Here the aim is to find, among 13 crystals that contain magnesium, one with a bulk modulus of 103.8 GPa, within 4.0 GPa. The calculations use MACE-MPA-0 in MACE and cover one candidate at a time. The following table collects known values. It lists the formation energy of each candidate, as found in earlier calculations.

| candidate | structure | formation energy (eV/atom) |
|---|---|---|
| MgTeO4 | Cmcm | −1.6397 |
| MgZn2Cd2O5 | R3m | −1.5938 |
| Mg3ZnCd2O6 | Cm | −2.0080 |
| Mg2AlInO5 | P6_3/mmc | −2.6087 |
| MgHfO3 | C2/m | −3.3060 |
| CaMg9FeCo | P-6m2 | 0.1122 |
| MgSnP | P4/nmm | −0.2568 |
| Y4MgP4O | P-43m | −1.4307 |
| MgHfSi | P6_3/mmc | −0.2132 |
| Mg4BeSe5 | I-4 | −1.1434 |
| LiMg3Au2 | P-3m1 | −0.5325 |
| MgBeO2 | Cm | −2.6761 |
| Mg2ZnHgS4 | I-42m | −0.9415 |

Earlier work on crystals that contain magnesium gives a rule. A higher formation energy mostly means a lower bulk modulus. The search follows this rule.

1. First, MgBeO2 is calculated. The result is 144.8 GPa.
2. This is too high. So the next candidate should have a higher formation energy. It is MgZn2Cd2O5, with a formation energy of −1.5938 eV/atom. It gives 104.2 GPa.

So this crystal meets the target of 103.8 GPa. The search stops.